The task is to find which of 11 films that contain arsenic has an electron affinity of 5.1 eV, within 0.1 eV. The electron affinity is calculated for one candidate at a time, with PBEsol in GPAW 26.7.0.

Previous calculations provide the band gap of all candidates. The table below lists them.

```
candidate         crystal structure                    film  band gap (eV)
GaInAsP(11-20)                 P3m1                   6.1 Å            0.8
GaAs(110)               zinc blende                   8.0 Å            0.9
AlGaSbAs(11-20)                P3m1                   8.3 Å            1.0
GaAgAsBr(010)                    Cc                   8.3 Å            1.1
Al3BiSbAs(11-20)               P3m1                   4.3 Å            1.4
AlIn2AsP2(11-20)               P3m1                   4.1 Å            1.8
Si2As2O(010)                 Cmc2_1                   6.3 Å            1.0
Cd2AsI(11-20)                   R3m                   9.0 Å            1.2
K2Sn2SbAs(10-10)                  –  7 Å, Sb at the surface            0.3
K2Be2AsP(11-20)               P-6m2                   7.6 Å            1.5
Al5InAs3P3(010)                  Cm                   6.0 Å            0.4
```

For films that contain arsenic, earlier results link band gap and electron affinity. A higher value of one mostly comes with a lower value of the other. The choice of candidates follows this. The search starts with AlGaSbAs(11-20). The result is 4.1 eV. Too low a value calls for a smaller band gap. The next candidate is Al5InAs3P3(010), at 0.4 eV. The result is 5.1 eV. This is within the tolerance. This crystal is the one sought.